# Picking a crystal with a given elastic constant C33 from crystals that contain silver

Which of these 12 crystals that contain silver reaches an elastic constant C33 of 150.18 GPa (within 9.00 GPa)? We check one candidate after another with PET-OMat-S calculations in UPET.

From previous calculations, we already know the formation energy of every candidate. They are listed below.

```json
[
  {"candidate": "NaAgB2C2", "structure": "P-3m1", "formation energy (eV/atom)": 0.1604},
  {"candidate": "GaAg6Sn", "structure": "P-6m2", "formation energy (eV/atom)": -0.0099},
  {"candidate": "Ti2AlAg", "structure": "P4/mmm", "formation energy (eV/atom)": -0.1935},
  {"candidate": "InAg2Au", "structure": "P4/mmm", "formation energy (eV/atom)": -0.1104},
  {"candidate": "Ta2Ag", "structure": "I4/mcm", "formation energy (eV/atom)": 0.4817},
  {"candidate": "Ni2Ag3", "structure": "P-3m1", "formation energy (eV/atom)": 0.3498},
  {"candidate": "AgRu3", "structure": "I4/mmm", "formation energy (eV/atom)": 0.5484},
  {"candidate": "TiCu2Ag", "structure": "I-4m2", "formation energy (eV/atom)": 0.0450},
  {"candidate": "Cu2AgSb", "structure": "P-6m2", "formation energy (eV/atom)": 0.1651},
  {"candidate": "Mn3CuAg2", "structure": "P3m1", "formation energy (eV/atom)": 0.2615},
  {"candidate": "NiCu2Ag", "structure": "I-4m2", "formation energy (eV/atom)": 0.1246},
  {"candidate": "InAgS2", "structure": "R-3m", "formation energy (eV/atom)": -0.3565}
]
```

In earlier results for crystals that contain silver, the crystals with a higher elastic constant C33 were mostly the ones with a higher formation energy, so we use the formation energy to guide the search. The first candidate, Ta2Ag, gives 309.09 GPa. That is too high, so we pick a crystal with a lower formation energy next: GaAg6Sn, whose formation energy is -0.0099 eV/atom. It gives 94.77 GPa. A linear estimate from the last two results points to a formation energy of roughly 0.1172 eV/atom. The closest remaining candidate is NiCu2Ag, at 0.1246 eV/atom, which gives 174.73 GPa. From the last two results, a straight line suggests a formation energy of about 0.0833 eV/atom. Among the remaining crystals, TiCu2Ag with 0.0450 eV/atom is closest. It gives 147.25 GPa. This is close enough to the target of 150.18 GPa, so the search ends with this crystal after four runs.